The task was to find the biaxial strain in the (0001) plane that brought the minimum direct gap of AlGaInP3 (P3m1) to 1.93 eV, within 0.02 eV. Each run was an HSE06@PBE calculation done in GPAW 26.7.0. Before these calculations, the crystal structures had been relaxed with PBEsol. We could only run calculations at -2, -1, 0, +1 and +2 %, so we limited the search to these settings.

Our first run was at +1 %. It gave 1.85 eV. Too low. One run did not tell us the direction, so we made a second one at +2 % and got 1.75 eV. From the last two points, a straight line gave about +0.2 % for the target. The nearest available setting was 0 %. It gave 1.94 eV. The value lay within the tolerance, and the search was complete after three runs.

The following table summarizes each run described above, from the first to the last.

```
strain (%)  minimum direct gap (eV)
1                              1.85
2                              1.75
0                              1.94
```